At which biaxial strain in the (111) plane does the density of LaAlO3 (cubic perovskite) reach 6.36 g/cm³, within 0.02 g/cm³? This section answers the question with PET-OMat-S calculations in UPET 0.3.1. Calculations are available only at -2, -1, 0, +1 and +2 %.

A first calculation at 0 % yields 6.42 g/cm³. So far the value is too high. It is known that stretching a crystal usually lowers its density. The next run accordingly used +1 % and obtained 6.32 g/cm³. The neighbouring settings 0 % and +1 % give results on either side of 6.36 g/cm³, both outside the tolerance. No setting in the search satisfies it. The best available is +1 %, with 6.32 g/cm³, while a linear estimate puts the target at about +0.6 %.